Choosing the strain along the line at right angles to a shortest lattice vector under uniaxial stress that gives InS (single layer) a target electron affinity

The strain along the line at right angles to a shortest lattice vector under uniaxial stress is varied until the electron affinity of InS (single layer) lies within 0.006 eV of 4.630 eV. The electron affinity is obtained with PBE in Quantum ESPRESSO. Only the settings -1.6, -0.8, 0, +0.8 and +1.6 % are available for calculation.

Run 1 is at 0 % and gives 4.688 eV. Too high a value results. A second run at +1.6 % is made to find the direction and gives 4.753 eV. The last two runs, joined by a straight line, point to about -1.43 %. The closest available setting, -1.6 %, gives 4.632 eV. The deviation from 4.630 eV is within the tolerance. In total, the search took three runs.